The aim is to find the biaxial strain in the (0001) plane that brings the maximum atomic spin moment of MnTe (NiAs type) to 3.81 μB, within 0.01 μB. This is done by a sequence of calculations with WC in FLEUR MaX-R8.1. The crystal structures had been relaxed beforehand with PBEsol. The settings open to calculation are restricted to -1, 0, +1 and +2 %.

A value of 3.74 μB results from the first run, at 0 %. The result lies below the target, and one run does not indicate the direction of change. A second run is therefore made at +1 %, giving 3.78 μB. A straight line drawn through the last two points meets the target at about +1.8 %. The next run is carried out at the nearest available setting, +2 %, with the result 3.81 μB. With this result the target of 3.81 μB is reached within the tolerance, and the search is ended.